## Crystals of space group P-3m1: screening for a given density

Goal: find which of 11 crystals of space group P-3m1 comes to a density of 3.788 g/cm³, within 0.200 g/cm³. I ran PBE in VASP, one candidate after another.

I had the mean atomic mass for every candidate beforehand. Here it is:

```
candidate  mean atomic mass (u)
Ni2C3                      30.7
Ge2SnN2                    58.4
Ga2Cl3                     49.2
Hf3SnS8                    75.9
MnCu2                      60.7
Mg3O2                      21.0
GaAlN2                     31.2
W2Cl3                      94.8
Zr2TiC3                    44.4
Ag2Sb3                    116.2
TaN                        97.5
```

In earlier results for crystals of space group P-3m1, the density is mostly higher when the mean atomic mass is higher. This trend guides the choice.

The search starts at W2Cl3, whose density is 7.012 g/cm³. Above the target, so I went to a lower mean atomic mass. Ga2Cl3 (49.2 u) gives 2.845 g/cm³. The linear estimate from the last two points gives a mean atomic mass of about 59.5 u. Of the remaining crystals, Ge2SnN2 comes closest at 58.4 u, with 6.289 g/cm³. After three runs, the search ends without a match. Going by the results so far and the rule I used to pick candidates, the crystal I am after should have a mean atomic mass between 49.2 u and 58.4 u, but none of the untried candidates falls in that range. The closest I got was Ga2Cl3, at 2.845 g/cm³.